For NbVN2 (Pmm2), which biaxial strain in the (001) plane gives a mean nearest-neighbour distance of 2.1237 Å, within 0.0010 Å? I find out by running PBEsol calculations in the unnamed code. For this exercise, runs are possible at 0, +0.75, +1.5 and +2.25 % only.

Starting at 0 %, I obtain 2.1130 Å. The value so far is too low. Since stretching a crystal usually moves its atoms apart, I know which side to search on, and I try +1.5 % next. It gives 2.1278 Å. According to a linear estimate from the last two runs, about +1.08 % should hit the target. The nearest available choice is +0.75 %. It yields 2.1214 Å. The target of 2.1237 Å falls between the results of the neighbouring settings +0.75 % and +1.5 %, and neither lies within the tolerance. So I end without a match and note +0.75 % as the closest, with 2.1214 Å. Drawing a straight line between the two results, I estimate about +1.02 %.